### Finding the pressure that gives Cs2BaPbCl6 (P4/mmm) its wanted minimum direct gap

This search targets a minimum direct gap of 3.10 eV, within 0.04 eV, for Cs2BaPbCl6 (P4/mmm). The variable is the pressure, and HSE06@PBE calculations in GPAW supply each value. The crystal structures rest on a relaxation with PBE, carried out before the present calculations. Runs are available at 0, 2, 4 and 6 GPa and at no other settings.

The search starts at 0 GPa, where the result is 3.58 eV. With the first run at the edge of the range and its value too high, every remaining candidate lies on one side. The search turns to 4 GPa and obtains 3.08 eV. This is within the tolerance of the target value, so the search ends. Between the runs, an interpolation places the exact value of 3.10 eV at about 3.84 GPa.